Adjusting the pressure to obtain the required minimum direct gap in Ba2ZrSnO6 (Fm-3m)

The question addressed here is which pressure gives Ba2ZrSnO6 (Fm-3m) a minimum direct gap of 5.92 eV, to within 0.02 eV. Runs are carried out with HSE06 in VASP. Note on method: the structures were relaxed with r2SCAN ahead of, and independently of, the calculations reported here. The set of permitted settings is limited to 0, 1.5, 3 and 4.5 GPa, and any run must use one of these.

A first calculation at 4.5 GPa returns 6.26 eV. The first run was made at one end of the range of settings, and its value came out too high. Only settings on one side of it therefore remain, so 1.5 GPa was run next, giving 6.04 eV. The last two points, joined by a straight line, meet the target at around −0.1 GPa. Taking the nearest available setting, 0 GPa, the result is 5.92 eV. That lies within tolerance of the target of 5.92 eV, and the search stops after three runs.